Screening films that contain gold by maximum atomic spin moment

The goal is a maximum atomic spin moment of 3.93 μB, within 0.10 μB. The candidates are 13 films that contain gold. We calculate them one after the other with PBE, using VASP.

For each candidate, the density of states near the Fermi level is known from earlier work. Here are the values.

<table>
<tr><th>candidate</th><th>crystal structure</th><th>film</th><th>DOS within 0.2 eV of the Fermi level (states/eV per atom)</th></tr>
<tr><td>CoAu4(311)</td><td>–</td><td>12 Å, Co at the surface</td><td>0.9</td></tr>
<tr><td>Co2Ni2AuPt(001)</td><td>–</td><td>13 Å, Au at the surface</td><td>1.3</td></tr>
<tr><td>Zn2CoAu(110)</td><td>P4/mmm</td><td>6.6 Å</td><td>0.9</td></tr>
<tr><td>MnCo2Au(110)</td><td>Pmm2</td><td>4.3 Å</td><td>1.0</td></tr>
<tr><td>FeAuSe2(11-20)</td><td>R3m</td><td>4.1 Å</td><td>1.1</td></tr>
<tr><td>Mn2NiAu(110)</td><td>P4/mmm</td><td>6.3 Å</td><td>0.6</td></tr>
<tr><td>Ni3Au2(111)</td><td>–</td><td>10 Å, Au at the surface</td><td>1.2</td></tr>
<tr><td>Ni2AgAu2(001)</td><td>–</td><td>7 Å, Ni at the surface</td><td>1.3</td></tr>
<tr><td>Ni2AuIr(110)</td><td>Pmmm</td><td>6.5 Å</td><td>1.5</td></tr>
<tr><td>FeAu4(311)</td><td>–</td><td>12 Å, Fe at the surface</td><td>0.8</td></tr>
<tr><td>Ni3Au(10-10)</td><td>–</td><td>9 Å, Au at the surface</td><td>1.6</td></tr>
<tr><td>VAu4(110)</td><td>I4/m</td><td>9.2 Å</td><td>0.9</td></tr>
<tr><td>CoAu(110)</td><td>P4/mmm</td><td>7.8 Å</td><td>1.4</td></tr>
</table>

This rule holds for films that contain gold in earlier results: if the density of states near the Fermi level is higher, the maximum atomic spin moment is mostly smaller. It guides the search.

For Ni3Au(10-10), the first candidate, the maximum atomic spin moment is 0.67 μB. Too low. We move to a lower density of states near the Fermi level and choose CoAu4(311), whose density of states near the Fermi level is 0.9 states/eV per atom. The result is 2.01 μB. This is too low. So we pick a crystal with a lower density of states near the Fermi level: Mn2NiAu(110), with 0.6 states/eV per atom. It gives 3.94 μB. This matches the target of 3.93 μB. The search ends here.